Aim: find the strain along [001] under uniaxial stress at which the mean nearest-neighbour distance of AlAs (zinc blende) reaches 2.4624 Å, within 0.0008 Å. Calculations with SCAN in GPAW 26.7.0 answer this. Only the settings -2.4, -1.2, 0, +1.2 and +2.4 % can be computed.

First run at 0 %. Result: 2.4570 Å. The value is too low. We know that stretching a crystal usually moves its atoms apart. So we move to +1.2 %. The result is 2.4606 Å. Right direction, too short a step. Next run further on, at +2.4 %: 2.4646 Å. The search ends without a match. The target 2.4624 Å lies between the results for +1.2 % and +2.4 %. These are neighbouring settings. Both results miss the tolerance. Setting +1.2 % comes closest, at 2.4606 Å. Linear interpolation gives about +1.7 %.